We search 10 crystals that contain selenium for one with a volume per atom of 19.80 Å³, within 0.30 Å³, and calculate each candidate in turn with SCAN in VASP 6.6.1.

The known mean atomic mass of every candidate appears in the following table.

```
candidate          mean atomic mass (u)
SrZrSeO2 (P4/mmm)                 57.96
ZnHgSeS (Pmm2)                    94.25
PtSe (P4_2/mmc)                  137.03
Pb4Se3S (Pmmm)                   137.22
La2HSeSF (P3m1)                   68.14
Sr2SeSO6 (Pm)                     38.23
Hg2SeS (R3m)                     128.05
MgSe (wurtzite)                   51.64
Be2TeSe (P-4m2)                   56.15
Ca3PbSe4 (Pmmm)                   80.41
```

Earlier results for crystals that contain selenium suggest a rule of thumb. If the mean atomic mass is higher, the volume per atom is mostly larger as well, and this steers the search.

1. We start with Pb4Se3S, which gives 28.37 Å³.
2. The result is too high. Next comes SrZrSeO2, whose mean atomic mass is lower at 57.96 u, and it yields 18.90 Å³.
3. A straight line through the last two results puts the target at a mean atomic mass of about 65.49 u. Of the crystals left, La2HSeSF comes nearest, with 68.14 u. It gives 19.63 Å³.

This crystal matches the target of 19.80 Å³, and the search ends.